# Adjusting biaxial strain in the (0001) plane in CaGe2 (P6_3mc) until the mean nearest-neighbour distance matches the target

Question for this entry: at which biaxial strain in the (0001) plane does the mean nearest-neighbour distance of CaGe2 (P6_3mc) come to 2.7699 Å (within 0.0020 Å)? I answer it with PBE runs in VASP. My runs have to be done at one of 0, +1, +2 and +3 %.

I started at +2 % and got 2.7554 Å. The current value is too low, and stretching a crystal usually moves its atoms apart. That points me to +3 %, which came out at 2.7701 Å. This is within tolerance, so the search ends after two runs. I estimate by interpolation that exactly 2.7699 Å lies at about +2.99 %.